Which of the crystals of space group P3m1 has the wanted band gap

This part records a search among 10 crystals of space group P3m1 for a band gap of 5.95 eV, within 0.10 eV. Each candidate was calculated on its own with HSEsol in VASP. The geometries were relaxed with PBEsol in a separate step before I ran these calculations. The mean atomic mass of each candidate was already known. I list it below.

```
candidate  mean atomic mass (u)
Al2SbAs                    62.7
In2SbAs                   106.6
Al3InN4                    31.5
Sc5BN6                     26.6
ZnPbSeS                    95.9
Ga2SbAs                    84.0
HgCdSe2                   117.7
MgZnSeS                    50.2
TiSi3O8                    21.7
AlSbPN                     48.4
```

I chose candidates using a trend from earlier results for crystals of space group P3m1. Within this group, a higher mean atomic mass is mostly accompanied by a smaller band gap.

I started with HgCdSe2, whose band gap came out as 0.49 eV. Too low. I picked Sc5BN6 next, with a lower mean atomic mass of 26.6 u, and obtained 2.58 eV. The value lies below the target, so I went on to TiSi3O8, whose mean atomic mass is lower (21.7 u). It gave 5.99 eV. Since this result is within the tolerance, I stopped here. This is the crystal the search was for.